Screening of crystals that contain nickel for a target product of resistivity and mean free path

Which of 16 crystals that contain nickel has a product of resistivity and mean free path of 13.9 ×10⁻¹⁶ Ω m², within 0.4 ×10⁻¹⁶ Ω m²? The product of resistivity and mean free path is calculated with PBEsol in the unnamed code, one candidate at a time.

Values of the volume per atom are available for all candidates from earlier calculations. They are set out in the following table.

```
candidate              volume per atom (Å³)
NiPdSi2 (Pmm2)                       12.676
NiPdSn2 (P-3m1)                      18.220
Al3NiPtRh (P4mm)                     13.074
In2Ni2SnSb (P-4m2)                   19.622
Ti2NiMo (Heusler)                    14.054
In3NiAg (P3m1)                       19.456
ZrAlNi2 (Heusler)                    13.883
NiCu (P4/mmm)                        10.776
NbNiGe (P6_3mc)                      14.143
Al2Ni (P2_1/m)                       13.307
TiAlNi2 (Heusler)                    12.372
Al3NiPtIr (P4mm)                     13.150
InNiSb (half-Heusler)                19.724
HfNi2Si2 (I4/mmm)                    13.237
NiH (rock salt)                       6.181
Ti2NiW (P4/mmm)                      14.391
```

In earlier results for crystals that contain nickel, the volume per atom and the product of resistivity and mean free path mostly rise together: a larger volume per atom is accompanied by a larger product of resistivity and mean free path. The choice of candidates follows this trend.

The search is begun with NbNiGe, for which 21.6 ×10⁻¹⁶ Ω m² is obtained. As the value lies above the target, NiCu is selected, having a smaller volume per atom of 10.776 Å³. It gives 6.5 ×10⁻¹⁶ Ω m². A straight line through the last two results puts the target at a volume per atom of about 12.426 Å³. Of the candidates left, TiAlNi2 comes nearest, at 12.372 Å³. It gives 8.9 ×10⁻¹⁶ Ω m². As the value lies below the target, Ti2NiMo is selected, having a larger volume per atom of 14.054 Å³. It gives 14.2 ×10⁻¹⁶ Ω m². This is the crystal that was sought, and the search ends after four runs.